Calculations at the PBEsol level in VASP were used to locate the biaxial strain in the (100) plane at which Ti2Si3Ge (C2) attains a volume per atom of 14.687 Å³, to within 0.040 Å³. Runs can be carried out only at -2, -1, 0, +1 and +2 %, with no intermediate settings.

A first calculation at 0 % gives a value of 14.216 Å³.

With the current value too low, the choice of the next setting follows from the fact that stretching a crystal usually gives it more volume. Accordingly, +1 % is calculated next and yields 14.440 Å³.

The linear estimate based on the last two runs is about +2.1 %, and the closest setting that can be used, +2 %, gives 14.668 Å³.

With this result inside the tolerance, the search stops, having taken three runs in total.